Screening crystals of space group P3m1 for a target volume per atom

Which of 11 crystals of space group P3m1 has a volume per atom of 28.7 Å³ within 0.6 Å³ is determined by r2SCAN calculations in GPAW 26.7.0, one candidate at a time.

Each candidate's mean atomic mass is already available, as listed below.

```json
[
  {"candidate": "Al3P2N", "mean atomic mass (u)": 26},
  {"candidate": "Si3Ge2Sn", "mean atomic mass (u)": 58},
  {"candidate": "Al12CuAgIr2", "mean atomic mass (u)": 55},
  {"candidate": "TiAl3Pt", "mean atomic mass (u)": 65},
  {"candidate": "LiSbS2", "mean atomic mass (u)": 48},
  {"candidate": "GaBN2", "mean atomic mass (u)": 27},
  {"candidate": "Cd4HgSe5", "mean atomic mass (u)": 105},
  {"candidate": "SiGe5Sn2", "mean atomic mass (u)": 79},
  {"candidate": "Si5Ge6Pb", "mean atomic mass (u)": 65},
  {"candidate": "AlGa4InSb6", "mean atomic mass (u)": 96},
  {"candidate": "Ti3Ta2Cu5", "mean atomic mass (u)": 82}
]
```

For crystals of space group P3m1, earlier results show mean atomic masses and volumes per atom rising together in most cases, and the choice of candidates follows this.

The search begins with GaBN2, at 8.8 Å³.

To raise the result, Cd4HgSe5 is chosen for its higher mean atomic mass of 105 u. It gives 29.0 Å³.

With the target of 28.7 Å³ met within tolerance, this crystal ends the search. In total, two runs were made.